The question is at which strain along [0001] under uniaxial stress the mean nearest-neighbour distance of Al4C3 (R-3m) reaches 1.9777 Å, within 0.0009 Å. This is answered by calculations with PBEsol in Quantum ESPRESSO 7.5. Apart from 0, +0.8, +1.6 and +2.4 %, no settings are accessible to the runs.

The first run, at 0 %, gives 1.9652 Å.
The value so far is too low. Since stretching a crystal usually moves its atoms apart, the next run uses +0.8 %, which gives 1.9713 Å.
A linear estimate from the last two runs puts the target at about +1.64 %. The closest setting available, +1.6 %, was used and gives 1.9775 Å.
The target of 1.9777 Å is thus met within tolerance, and the search stops here.

The runs are summarized in the following table, in chronological order.

```
strain (%)  mean nearest-neighbour distance (Å)
0                                        1.9652
0.8                                      1.9713
1.6                                      1.9775
```